Crystals of space group Pmn2_1 that contain sulfur: which one has the wanted formation energy

The question is which of 12 crystals of space group Pmn2_1 that contain sulfur has a formation energy of -0.329 eV/atom, within 0.030 eV/atom. The formation energy is calculated with PET-MAD-S 1.6 in UPET, one candidate at a time. Below is the mean atomic mass of each candidate, known before the search.

| candidate | mean atomic mass (u) |
|---|---|
| CuInS2 | 61 |
| AlCd2AgS4 | 61 |
| IrAsS | 100 |
| IrSbS | 115 |
| TiNbS4 | 45 |
| InCd2AgS4 | 72 |
| Cu3AsS4 | 49 |
| Mg2GaAgS4 | 44 |
| Sn2SeS | 87 |
| IrBiS | 144 |
| ZnHgS2 | 83 |
| AlCuS2 | 39 |

Candidates are chosen with one trend in mind. In earlier results for crystals of space group Pmn2_1 that contain sulfur, those with a higher mean atomic mass mostly show a higher formation energy.

The first candidate is CuInS2. Its formation energy comes out as -0.593 eV/atom. The value falls short of the target. The search moves to a higher mean atomic mass. Sn2SeS has 87 u and gives -0.477 eV/atom. The linear estimate for the mean atomic mass is about 120 u. Of the remaining crystals, IrSbS is closest, at 115 u. The value is -0.570 eV/atom. IrSbS did not follow the tendency. Its result is further from the target. The mean atomic mass is not the whole story, and the search goes on. A candidate with a higher mean atomic mass was needed because the result was too low. IrBiS, with 144 u, gave -0.314 eV/atom. The search is complete after four runs. This crystal meets the target.